**Finding the biaxial strain in the (001) plane that gives SiO2 (I-42d) the wanted strain normal to the plane**

Let's find, for SiO2 (I-42d), the biaxial strain in the (001) plane at which the strain normal to the plane is 0.551 %, allowing 0.100 % either way. The calculations are done with PBEsol in Quantum ESPRESSO 7.5. Our options for the calculation are -3, -1.5, +1.5 and +3 %. Any answer has to be one of these.

At +3 %, the first calculation comes out at -0.963 %. Here is the reasoning. The value is too low, and a crystal that is stretched in a plane usually gets thinner across it. Following that, we pick +1.5 % and get -0.503 %. Put a straight line through the last two results and it crosses the target around -1.9 %. The closest setting on offer is -1.5 %, which gives 0.539 %. So we are within the tolerance of the target and can stop here.